Which of 10 films that contain aluminium has an electron affinity of 3.32 eV, within 0.08 eV? The electron affinity is calculated for one candidate at a time, with LDA in VASP 6.6.1. Relaxation of the structures was done earlier, with PBEsol.

The table below shows the band gap for each candidate. The values come from earlier calculations.

| candidate | crystal structure | film | band gap (eV) |
|---|---|---|---|
| La2AlGaO6(100) | I4/m | 10.8 Å | 3.24 |
| LiAlO2(001) | P4_12_12 | 7.8 Å | 3.75 |
| AlN(10-10) | wurtzite | 13.5 Å | 2.74 |
| TaAlO4(100) | C2/m | 17.4 Å | 3.64 |
| AlPS4(100) | I-4 | 11.1 Å | 1.85 |
| ScAlCu2O4(010) | C2/m | 7.6 Å | 1.98 |
| Al2CS(11-20) | R3m | 3.4 Å | 1.74 |
| VAlC2(11-20) | R3m | 9.8 Å | 0.72 |
| AlIn2As3(010) | Imm2 | 6.3 Å | 0.35 |
| AlInO3(11-20) | R3c | 10.3 Å | 1.82 |

We choose candidates using a trend in earlier results for films that contain aluminium. In these, the electron affinity is mostly smaller when the band gap is larger. For AlN(10-10), the first candidate, the calculated electron affinity is 3.21 eV. This is under the target. Next is ScAlCu2O4(010), with a smaller band gap of 1.98 eV. The result is 2.72 eV. The result for ScAlCu2O4(010) moved away from the target, against the rule of thumb. So the band gap is not all that counts. The search goes on. Since the value is too low, we move to a smaller band gap. The candidate is VAlC2(11-20) (0.72 eV), which gives 4.14 eV. A straight line through the last two results puts the target at a band gap of about 1.45 eV. Of the candidates left, Al2CS(11-20) comes nearest, with 1.74 eV. It gives 3.29 eV. This crystal meets the target. The search took four runs.